## Searching crystals of space group P-3m1 for a given density

Out of 12 crystals of space group P-3m1, we want the one with a density of 11.28 g/cm³, within 0.20 g/cm³. Candidates are calculated in turn with PBEsol, using the unnamed code.

The mean atomic mass of each candidate is already known and listed here.

| candidate | mean atomic mass (u) |
|---|---|
| Sr3Ta2NbO9 | 57 |
| InAlN2 | 42 |
| Y2S3 | 55 |
| CuAu5Sn6 | 147 |
| SrMg2As2 | 57 |
| Ba2SrCaNb2O9 | 49 |
| Ti3C2 | 34 |
| K3NaSe2O8 | 30 |
| CuAg5Sn6 | 110 |
| Ce2ZrS6 | 63 |
| Ce2ZrSe6 | 94 |
| Ce2ZrO6 | 52 |

For crystals of space group P-3m1, earlier results point to a pattern: when the mean atomic mass is higher, the density is mostly higher as well. We choose candidates with that in mind.

1. For Sr3Ta2NbO9, the first candidate, the density is 7.35 g/cm³.
2. The result falls short, so we pick CuAg5Sn6, whose mean atomic mass is higher at 110 u. We get 8.37 g/cm³.
3. Too low. We move to a higher mean atomic mass and take CuAu5Sn6, with 147 u, which gives 11.19 g/cm³.

That is close enough to 11.28 g/cm³. This crystal is the answer, and the search took three runs.